At what strain along [11-20] under uniaxial stress does the band gap of Mg3Zn3SeS5 (P3m1) reach 2.880 eV, to within 0.005 eV? We answer this with calculations using HSE06@PBE in GPAW. Each crystal structure was first relaxed with r2SCAN, and the calculations were then performed on the relaxed structures. The set of available settings is limited to -2.25, -1.5, -0.75 and 0 %.

The first run, at -2.25 %, gives 2.782 eV. At the extreme setting the value is too low. With no setting further out to try, the search has to continue on the opposite side, and -1.5 % is the next candidate. Its result is 2.818 eV. From a straight line through the two most recent points, the target lies near -0.21 %. At 0 %, the nearest available setting, the result is 2.882 eV. That is within the tolerance, so the search finishes after three runs.